The biaxial strain in the (0001) plane is sought at which Mn5Si3 (P6_3/mcm) has a strain normal to the plane of 0.32 % (tolerance 0.07 %). Runs are done with PET-MAD-S 1.6 in UPET. Calculations are restricted to the settings -1, -0.5, +0.5 and +1 %.

A first run at +1 % gives a value of -0.66 %.

The result so far is too low, and a crystal that is stretched in a plane usually gets thinner across it. On that basis the search continues with +0.5 %, which returns -0.35 %.

By a linear estimate the target lies at about -0.58 %. The nearest setting, -0.5 %, is run next and gives 0.35 %.

This agrees with the target within tolerance, which ends the search.